Which of 16 crystals that contain yttrium has an effective hole mass of 0.92 mₑ, within 0.04 mₑ? The effective hole mass is calculated with r2SCAN+rVV10 in VASP, one candidate at a time.

From earlier calculations, each candidate has a known band gap:

| candidate | structure | band gap (eV) |
|---|---|---|
| LaYScAlO6 | R3 | 4.829 |
| YScInN3 | I4mm | 1.044 |
| YAgS2 | P-42_1m | 1.592 |
| YAl2InN4 | P2/m | 1.978 |
| YScAlN3 | P3m1 | 0.695 |
| YScGaN3 | Imm2 | 1.330 |
| YScAg2S4 | Cmm2 | 1.245 |
| Y2Ge2Te5 | P-3m1 | 1.014 |
| LiYTe2 | R-3m | 1.261 |
| Y6ScGaN8 | P2/m | 0.723 |
| Y6ScInN8 | P2/m | 0.875 |
| YGa2BN4 | P3m1 | 1.611 |
| LiYSe2 | R-3m | 1.900 |
| YSc2InN4 | P2/m | 1.185 |
| YSc4InN6 | Cm | 0.948 |
| LiYS2 | R-3m | 2.285 |

Earlier results for crystals that contain yttrium show that those with a larger band gap mostly have a larger effective hole mass. This guides the choice.

The first candidate is YScInN3, and its effective hole mass comes out as 0.41 mₑ. Below target, so the search moves to a larger band gap: LiYS2 at 2.285 eV gives 0.90 mₑ. The search ends here, after two runs: this crystal meets the target, 0.92 mₑ.